From 11 crystals of four elements, a crystal with an effective electron mass of 0.626 mₑ, within 0.040 mₑ, was sought. Each candidate was calculated individually with SCAN in VASP 6.6.1. All crystal structures had been relaxed with r2SCAN before these calculations. The table below gives the band gap for each candidate, as obtained in previous calculations.

| candidate | band gap (eV) |
|---|---|
| ScH3C3O6 (R3m) | 4.1 |
| SiGe4SnC6 (Cm) | 1.5 |
| BaSrHf2O6 (P4/mmm) | 4.2 |
| Ca8BiAs3O2 (Amm2) | 1.5 |
| Y2Sc2AlN5 (C2/m) | 0.7 |
| MgHfAl2O6 (R32) | 4.3 |
| LaYIn2O6 (P4/mmm) | 2.1 |
| Mg5TeSeS3 (Imm2) | 2.3 |
| AlIn3SbP3 (Pmm2) | 0.6 |
| ZnCdGe2O6 (R3) | 1.8 |
| KHf2BiO6 (Amm2) | 3.9 |

Candidates were selected using the trend found earlier for crystals of four elements: a larger band gap mostly came with a larger effective electron mass.

1. The search began with ZnCdGe2O6, which gave 0.218 mₑ.
2. The next candidate, KHf2BiO6, was chosen for its larger band gap of 3.9 eV, because the previous value was too low. It gave 1.131 mₑ.
3. Fitting a straight line to the last two points gave a band gap of roughly 2.7 eV for the target. The candidate nearest to this, Mg5TeSeS3 (2.3 eV), gave 0.272 mₑ.

No further candidate was calculated. Taken together, the results and the search rule indicated band gap between 2.3 eV and 3.9 eV for the wanted crystal, yet no untried candidate had a value there. Of all the results, that of Mg5TeSeS3 came closest, with 0.272 mₑ.